### A worked example: screening crystals of space group Cmme by density

We have 14 crystals of space group Cmme, and we want to find one with a density of 9.607 g/cm³, within 0.400 g/cm³. The density is calculated with PET-OMat-S in UPET, one candidate at a time. Before we start, it helps to look at the known mean atomic mass of each candidate, listed below.

```
candidate  mean atomic mass (u)
MnFeCo                    56.57
Li3AgSe2                  47.77
TaW                      182.39
TiAlW4                   135.03
WMoSi4                    65.36
Cu3Rh                     73.39
WMo3                     117.92
HgSnSe                   132.76
SrAl3Ga                   47.66
WMo                      139.90
Li3AuSe2                  62.62
FeCo                      57.39
TiMo                      71.91
HfCoNiSi2                 70.46
```

Among crystals of space group Cmme, a higher mean atomic mass mostly goes together with a higher density, as earlier results show. This gives us a useful hint for choosing the next candidate. To begin, we calculate Li3AuSe2 and obtain a density of 3.974 g/cm³. Too low, so next comes WMo3 with a higher mean atomic mass of 117.92 u, giving 12.324 g/cm³. The result is above the target. Moving to a lower mean atomic mass leads to Cu3Rh, whose mean atomic mass is 73.39 u. The calculation gives 9.593 g/cm³. This falls within the tolerance, so the search is complete after three runs, and this crystal is our answer.